**Which share of Zn replaced by Mg gives ZnSe (zinc blende) the wanted transverse speed of sound**

At which share of Zn replaced by Mg does the transverse speed of sound of ZnSe (zinc blende) come to 2.120 km/s, within 0.020 km/s? This was answered with PET-OMAD-S calculations in UPET. Runs were possible only at 0, 25, 50, 75 and 100 %.

At 75 %, the first run gave 2.035 km/s. Too low, but one point did not fix the direction. A second run at 25 % gave 2.215 km/s. The last two results, joined by a straight line, pointed to about 51 %. The nearest setting was 50 %, which gave 2.124 km/s. That met the target of 2.120 km/s within the tolerance, which closed the search.